For W2SO9 (Cmmm), the pressure was sought at which the density equalled 5.707 g/cm³ to within 0.009 g/cm³. The density was calculated with PBE using VASP. No settings other than 0, 1.5, 3 and 6 GPa could be used for the runs.

The first run, at 6 GPa, gave 5.797 g/cm³. The current value was too high, and because pressure raises the density, the search turned to the side this implied. At 1.5 GPa the result was 5.661 g/cm³. The last two results, joined by a straight line, pointed to roughly 3.0 GPa. Since 3 GPa was the nearest available setting, the run was made there, giving 5.707 g/cm³. As this was within the tolerance, the search stopped at that point.